To find the biaxial strain in the (0001) plane giving Al (P6_3/mmc) a Fermi velocity of 12.97 ×10⁵ m/s (tolerance 0.02 ×10⁵ m/s), a series of PBEsol calculations was carried out in SIESTA. Results can only be obtained for 0, +1, +2 and +3 %.

Starting at 0 %, the result is 13.06 ×10⁵ m/s. A value above the target from the first run, taken at an end of the range, leaves only one direction open. Next in that direction is +2 %, with a result of 12.82 ×10⁵ m/s.

The last two runs, joined by a straight line, reach the target at approximately +0.7 %. The next run is therefore at +1 %, which gives 12.97 ×10⁵ m/s. This meets the target within the tolerance, so the search is complete after three runs.